**Finding the biaxial strain in its plane that gives GaInSeS (single layer) a chosen maximum zone-centre phonon frequency without LO shift**

The target is a maximum zone-centre phonon frequency without LO shift of 327 cm⁻¹ for GaInSeS (single layer), within 2 cm⁻¹, and the variable to adjust is the biaxial strain in its plane. Each run was a calculation with LDA in VASP 6.6.1. Only a fixed set of settings was available for the calculations, namely -1.5, 0, +1.5 and +3 %, so the answer has to be one of these.

I started at 0 %, which gives 316 cm⁻¹. Since this is too low and a single run gives no direction, a second run followed at +3 %, giving 292 cm⁻¹.

The last two runs, joined by a straight line, point to about -1.4 %. At -1.5 %, the closest setting to that, the value is 326 cm⁻¹. This lies close enough to the target of 327 cm⁻¹, and the search was therefore stopped after three runs.